The biaxial strain in the (0001) plane at which YFe3 (R-3m) reaches a given volume per atom

To find the biaxial strain in the (0001) plane at which YFe3 (R-3m) has a volume per atom of 15.026 Å³ (within 0.020 Å³), calculations were run with SevenNet-l3i5 using SevenNet. The data set contains runs for -2.4, -1.6, -0.8 and 0 %, and for no other settings.

At -0.8 %, the first calculation gives 15.271 Å³. We know that stretching a crystal usually gives it more volume. With the value so far too high, the next run is placed at -1.6 %. It gives 15.145 Å³. Following a straight line through the two most recent runs, the target would be met at roughly -2.36 %. At -2.4 %, the nearest setting, the result is 15.019 Å³. This meets the target of 15.026 Å³ within the tolerance. The search took three runs in total.

The table below lists all of the runs described above, in the order in which they were made.

```
strain (%)  volume per atom (Å³)
-0.8                      15.271
-1.6                      15.145
-2.4                      15.019
```